At which share of Ga replaced by In does the density of AlGa3O6 (Cm) reach 5.594 g/cm³, within 0.030 g/cm³? You answer this with MACE-MPA-0 calculations in MACE. You can run the calculation only at 0, 33.3, 66.7 and 100 %.

At 0 %, the first calculation yields 5.173 g/cm³.
Since the first run sits at an end of the available range and falls short of the target, the search continues on the one side that is left. The next run uses 66.7 % and gives 5.599 g/cm³.
That meets the target within the tolerance. The search ends here, after two runs.
If you interpolate between the runs, you get about 65.9 % for exactly 5.594 g/cm³.